Sought here is the share of Ti replaced by Ta at which Ti3InC (Pm-3m) attains a lattice parameter a of 4.2612 Å, within 0.0007 Å, as calculated with PBE in CP2K 2026.2. For this search, the permitted settings are 0, 4.17, 8.33 and 16.67 % and no others.

Starting at 0 %, the calculation yields 4.2474 Å. Because the opening run already used the outermost setting and came out too low, the search could move in one direction only. The next run used 8.33 %, with the result 4.2543 Å. Drawing a straight line through the last two results puts the target near 16.7 %, so the next run is at 16.67 %. It gives 4.2612 Å. Since the result falls within the tolerance of the target, the search ends.